On the pressure required for a chosen lattice parameter a in Ga2TeSe (P-6m2)

At which pressure does the lattice parameter a of Ga2TeSe (P-6m2) reach 3.878 Å, within 0.005 Å? Calculations with PBE+D3(BJ) in GPAW are used to find out. Calculations are available only at 0, 1, 2 and 4 GPa.

The search begins at 0 GPa, which gives 3.935 Å. So far the result is too high. It is known that pressure usually shortens the lattice parameters. The search therefore moves to 1 GPa, which gives 3.907 Å. The last two runs, joined by a straight line, meet the target near 2.0 GPa. Of the available settings, 2 GPa is closest. It gives 3.881 Å. With the target at 3.878 Å, the result falls within the tolerance. The search therefore stops.